Effect of biaxial strain in the (010) plane on the mean nearest-neighbour distance of TiNi4W (C2/m)

The biaxial strain in the (010) plane at which TiNi4W (C2/m) attains a mean nearest-neighbour distance of 2.5403 Å, within 0.0020 Å, is sought through calculations with PBE in VASP. Results are available solely for -2, -1, 0, +1 and +2 %.

Initially, at +1 %, the value is 2.5666 Å. The result is too high, and because stretching a crystal usually moves its atoms apart, the correction points toward -1 %. The run there gives 2.5484 Å.

A linear estimate places the target at about -1.9 %. The run at the nearest setting, -2 %, yields 2.5414 Å. As this lies within the tolerance, no further runs are needed. The search took three runs.

The runs are tabulated below in order of execution.

```
strain (%)  mean nearest-neighbour distance (Å)
1                                        2.5666
-1                                       2.5484
-2                                       2.5414
```